This memo tracks a search over 8 crystals of two elements. Target electronic permittivity: 7.6, within 0.1. Runs use PBEsol in VASP, one crystal at a time. Earlier calculations give the minimum direct gap of each candidate:

| candidate | structure | minimum direct gap (eV) |
|---|---|---|
| LaCl3 | P6_3/m | 4.053 |
| Ta2O5 | Cmmm | 2.731 |
| P3N5 | Imm2 | 3.175 |
| LiC | Immm | 3.455 |
| TiO2 | Pbcn | 2.688 |
| CaCl2 | rutile | 5.262 |
| SiO2 | Ama2 | 5.668 |
| CsCl | P6_3/mmc | 4.569 |

Guide for the choice: among crystals of two elements, a larger minimum direct gap has mostly come with a lower electronic permittivity in earlier results.

First candidate: Ta2O5. Its electronic permittivity is 5.5. The result is below target. We move to a smaller minimum direct gap and pick TiO2 (2.688 eV). Result: 7.5. The target was 7.6. This crystal meets it, so the search stops.